## Searching among crystals that contain rubidium for a target maximum zone-centre phonon frequency without LO shift

Among 15 crystals that contain rubidium, we look for a maximum zone-centre phonon frequency without LO shift of 433 cm⁻¹, within 20 cm⁻¹, by computing one candidate at a time with PET-MAD-S 1.6 in UPET 0.3.1. The table below gives the mean nearest-neighbour distance of every candidate from earlier calculations.

```
candidate           structure  mean nearest-neighbour distance (Å)
Cs2RbBiF6               Fm-3m                               2.5370
RbN3                   I4/mcm                               1.7328
Cs5RbCl6                 P2/m                               3.5272
Rb2CdPbI6              P4/mmm                               3.2166
CsRbH2                   R-3m                               3.0455
Rb2CdPbBr6             P4/mmm                               3.0041
RbNaMg2F6              P4/mmm                               2.1320
Cs3RbCl4                Im-3m                               3.5514
Rb2CdPbF6              P4/mmm                               2.4253
Cs3RbLi2In2Br12           R3m                               2.9220
CsRbGe2Cl6                 Pm                               2.5520
Rb2S             antifluorite                               3.3584
RbPb2PBr2               P-6m2                               3.1519
Rb2O                   rutile                               2.7950
RbBr2Cl                P4/mmm                               2.7308
```

The choice of candidates follows a trend seen in earlier results for crystals that contain rubidium. In these, a larger mean nearest-neighbour distance usually comes with a lower maximum zone-centre phonon frequency without LO shift.

The search begins with Cs5RbCl6, which yields 165 cm⁻¹. A smaller mean nearest-neighbour distance should raise the result, so we calculate Rb2S, with 3.3584 Å, and find 147 cm⁻¹. The result for Rb2S moves away from the target, against the rule of thumb, so the mean nearest-neighbour distance is not all that counts. We continue the search. Since the result is too low, the next candidate has a smaller mean nearest-neighbour distance. RbPb2PBr2 (3.1519 Å) gives 224 cm⁻¹. A linear estimate from the last two results places the target near a mean nearest-neighbour distance of 2.5914 Å. The nearest remaining candidate, CsRbGe2Cl6 with 2.5520 Å, yields 315 cm⁻¹. A straight line through the last two results puts the target at a mean nearest-neighbour distance of about 1.7741 Å. Of the remaining candidates, RbN3 comes closest (1.7328 Å) and gives 2453 cm⁻¹. From a straight line through the two most recent results, the target corresponds to a mean nearest-neighbour distance of about 2.5068 Å. The closest remaining crystal is Cs2RbBiF6 (2.5370 Å), with a result of 447 cm⁻¹. This makes it the crystal sought, and the search stops here.